Finding a crystal with a set elastic constant C12 among crystals that contain nitrogen

The question was which of 9 crystals that contain nitrogen has an elastic constant C12 of 70.0 GPa, within 4.0 GPa. We calculated the elastic constant C12 for one candidate at a time with rev-vdW-DF2 in CP2K.

Values of formation energy for all candidates were available from earlier calculations:

| candidate | structure | formation energy (eV/atom) |
|---|---|---|
| TaNbN | P4/nmm | −0.9070 |
| Au3N | ReO3 type | 0.8862 |
| InN | wurtzite | −0.0227 |
| Si3N4 | I-43d | −1.1344 |
| HfTiN2 | P4/mmm | −2.0087 |
| ScGaN2 | R-3m | −1.1500 |
| YAlN2 | R-3m | −1.4893 |
| Sn3N4 | I-43d | 0.3140 |
| YGaN2 | R-3m | −0.9750 |

We used a trend from earlier results for crystals that contain nitrogen: those with a higher formation energy mostly have a lower elastic constant C12.

1. The first candidate was YGaN2, and its elastic constant C12 came out as 134.3 GPa.
2. This was too high, so a crystal with a higher formation energy came next: Sn3N4, whose formation energy is 0.3140 eV/atom. It gave 80.2 GPa.
3. Joining the last two results by a straight line gave a formation energy of about 0.5570 eV/atom. We took Au3N, the nearest remaining candidate at 0.8862 eV/atom, and got 69.5 GPa.

This crystal met 70.0 GPa, which ended the search after three runs.